Finding the strain along [0001] under uniaxial stress at which ZnCdO2 (P3m1) reaches a target volume per atom

At which strain along [0001] under uniaxial stress does the volume per atom of ZnCdO2 (P3m1) reach 14.584 Å³, within 0.004 Å³? Calculations with SevenNet-l3i5 in SevenNet answer this. Calculations can be done at -3, -2, -1 and 0 % and at no other setting.

Starting at 0 %, the result is 14.664 Å³.

It is known that stretching a crystal usually gives it more volume. With the current value too high, the search continues at −1 %, which yields 14.637 Å³.

The last two runs, joined by a straight line, point to about −3.0 %. At −3 %, the nearest setting available, the result is 14.584 Å³.

With this value the target of 14.584 Å³ is met, and no further run is needed.